# BaSrBi (Imm2): determination of the biaxial strain in the (100) plane required for a specified density

The task is to find the biaxial strain in the (100) plane at which the density of BaSrBi (Imm2) reaches 5.655 g/cm³, to within 0.020 g/cm³. Calculations with PBE in GPAW are used to answer it. The settings that can be calculated are -3.6, -2.4, -1.2 and 0 %. Values in between cannot be run.

A first calculation at -2.4 % yields 5.743 g/cm³. The value so far is too high. Since stretching a crystal usually lowers its density, the next setting is 0 %, on the side this indicates. It gives 5.544 g/cm³. A straight line through the last two runs suggests -1.3 %. The nearest setting that can be used is -1.2 %, giving 5.642 g/cm³. This is within tolerance of the target, so the search ends after three runs.